The question here is at which share of Br replaced by I the lattice parameter c of CsPbBr3 (Pnma) reaches 17.569 Å, within 0.030 Å. We answer it with HSE06 calculations in VASP. Only the following settings are available for runs: 0, 33.3, 50, 75 and 100 %.

At 0 %, the first calculation comes out at 17.074 Å. With the first run at the end of the range already too low, every remaining candidate lies on one side. The workflow picks 33.3 % and obtains 17.504 Å.

That moved in the right direction, though not far enough. The next run is at 75 %, further on, and gives 17.769 Å. From the last two runs, a linear estimate lands at about 44 %. The closest setting we have is 50 %. There the value is 17.579 Å. This is within the tolerance of the target, so the search stops here.